At which biaxial strain in the (001) plane does the in-plane stress of Si3Sn (P-4m2) reach 3.745 GPa, within 0.400 GPa? Calculations with r2SCAN in VASP are used to answer this question. Within this study, a crystal can be computed at -3, -1.5, +1.5 and +3 % only.

At +1.5 %, the starting point, the calculation returns 2.042 GPa. It is well established that more stretching needs more tensile stress. As the current result was too low, the setting +3 % was the sensible next choice, and it returned 3.863 GPa.

This meets the target within the tolerance, and two runs were needed in all. Interpolation suggests that the precise value of 3.745 GPa lies at around +2.90 %.